At which strain along [11-20] under uniaxial stress does the transverse strain of ZnPtF6 (R-3) reach −0.192 %, within 0.020 %? Calculations with PBEsol in GPAW 26.7.0 answer this. Calculations can be done at -1, -0.5, +0.5 and +1 % and at no other setting.

A first calculation at −0.5 % yields 0.118 %.

It is known that a crystal that is stretched in one direction usually shrinks across it. With the current value too high, the search continues at +1 %, which yields −0.193 %. With this value the target of −0.192 % is met, and no further run is needed.